The task is to find the biaxial strain in the (11-20) plane at which TiTa2C3 (P-3m1) has a density of 11.53 g/cm³, within 0.02 g/cm³. The calculations use PBE in SIESTA 5.4.2. Results can be obtained at -2.25, -1.5, -0.75 and 0 % only.

At 0 %, the first calculation gives 11.29 g/cm³.
So far the value is too low. It is known that stretching a crystal usually lowers its density. This points to −0.75 % as the next setting. The result is 11.41 g/cm³.
By a straight line through the last two results, the target lies at about −1.50 %. The nearest setting available is −1.5 %. There the result is 11.54 g/cm³.
This is within the tolerance of the target. The search ends with three runs in total.